## Search among crystals that contain zinc for a given formation energy

The 15 candidates are crystals that contain zinc, and the aim is a formation energy of -0.658 eV/atom within 0.050 eV/atom. Calculations use rev-vdW-DF2 in VASP, one candidate per run.

Values of mean nearest-neighbour distance from earlier calculations are given for each candidate in the table below.

\begin{tabular}{lr}
\hline
candidate & mean nearest-neighbour distance (Å) \\
\hline
ZnIn2S4 (R3m) & 2.46 \\
TiZnAs2S8 (C2) & 2.23 \\
ZnO (P4/mmm) & 2.01 \\
ZnGeO2 (Pmma) & 2.03 \\
ZnPb4Se4S (I4mm) & 2.77 \\
ZnSnO2 (Pmma) & 2.07 \\
CaZnBr4 (P2/m) & 2.71 \\
ZnSnS2 (R3m) & 2.44 \\
ZnSiTe3 (R3m) & 2.75 \\
ZnSnTe2 (P4mm) & 2.84 \\
ZnSn7Se8 (Cm) & 2.73 \\
ZnCd2SnO5 (P3m1) & 2.13 \\
ZnPbS2 (P4mm) & 2.56 \\
ZnSnO2 (Pmm2) & 2.07 \\
Zn3SnS4 (Pm) & 2.33 \\
\hline
\end{tabular}

Among crystals that contain zinc, a larger mean nearest-neighbour distance has mostly gone with a higher formation energy in earlier results. The choice is guided by this. A first calculation, for ZnCd2SnO5, gives -1.169 eV/atom. Since the last value falls short of the target, a candidate with a larger mean nearest-neighbour distance is chosen. ZnIn2S4 (2.46 Å) gives -0.671 eV/atom. This crystal matches the target, so the search is stopped. Total: two runs.